Maximum atomic spin moment target across crystals of the Cu3Au type

Search across 12 crystals of the Cu3Au type. Target maximum atomic spin moment: 1.953 μB ± 0.100 μB. Each candidate is run with PBEsol in SIESTA. For each candidate, density of states near the Fermi level is already known from earlier calculations:

| candidate | DOS within 0.2 eV of the Fermi level (states/eV per atom) |
|---|---|
| GaNi3 | 0.94 |
| FePt3 | 1.10 |
| NiPd3 | 1.76 |
| ScNi3 | 0.95 |
| Ni3Pd | 1.65 |
| Fe3Ge | 0.73 |
| AlCo3 | 1.59 |
| CoPt3 | 1.38 |
| MnPt3 | 0.80 |
| MnPd3 | 0.93 |
| Fe3Ni | 1.39 |
| MnZn3 | 0.53 |

Guide for the selection: in earlier results for crystals of the Cu3Au type, densities of states near the Fermi level and maximum atomic spin moments mostly move in opposite directions.

1. Fe3Ge is run first and gives 2.130 μB.
2. This is too high, so a crystal with a higher density of states near the Fermi level comes next: MnPt3, whose density of states near the Fermi level is 0.80 states/eV per atom. It gives 3.697 μB.
3. MnPt3 moves away from the target despite its density of states near the Fermi level. The rule of thumb is only rough. Result too high. Next candidate CoPt3, density of states near the Fermi level 1.38 states/eV per atom, higher than before. Result 1.935 μB.

That matches the target of 1.953 μB, so this crystal is the answer. Search closed after three runs.